To find the biaxial strain in the (11-20) plane at which Ba2Ag2BiP (P-6m2) has a density of 6.956 g/cm³ (within 0.010 g/cm³), I did a series of PBEsol runs with the unnamed code. Bear in mind that the only settings available for runs are -1.5, -0.75, 0, +0.75 and +1.5 %.

The first run, at -1.5 %, gave 7.193 g/cm³.

Because stretching a crystal usually lowers its density, a value that is too high tells you which side of the range to search. I therefore went to -0.75 % and got 7.123 g/cm³.

Fitting a straight line to the last two runs points to about +1.04 %. The run at +0.75 %, as close to that as the settings allow, gave 6.988 g/cm³.

That was the right direction but not far enough. Continuing to +1.5 % gave 6.923 g/cm³.

So the search ends without a match. The target, 6.956 g/cm³, falls between the results for the neighbouring settings +0.75 % and +1.5 %, and neither is within the tolerance. The closest result is 6.988 g/cm³, for +0.75 %. On a straight line between the two, the target would be met at about +1.12 %.